## Search for the biaxial strain in the (0001) plane that gives In4Se3S (P3m1) the wanted mean nearest-neighbour distance

The aim is to find the biaxial strain in the (0001) plane at which In4Se3S (P3m1) has a mean nearest-neighbour distance of 2.618 Å (within 0.002 Å), using PBE+D3(BJ) calculations carried out with VASP 6.6.1. Runs are restricted to -2.4, -1.2, 0, +1.2 and +2.4 %.

At 0 %, the initial value is 2.630 Å. Because stretching a crystal usually moves its atoms apart, a result that is too high points to -2.4 % as the next setting. That run gives 2.609 Å. A straight line through the last two runs reaches the target at about -1.4 %. The nearest available setting is -1.2 %, which gives 2.619 Å. With this value inside the tolerance, the search is complete.

Listed in the following table, in the order in which they were carried out, are all runs described above.

```
strain (%)  mean nearest-neighbour distance (Å)
0                                         2.630
-2.4                                      2.609
-1.2                                      2.619
```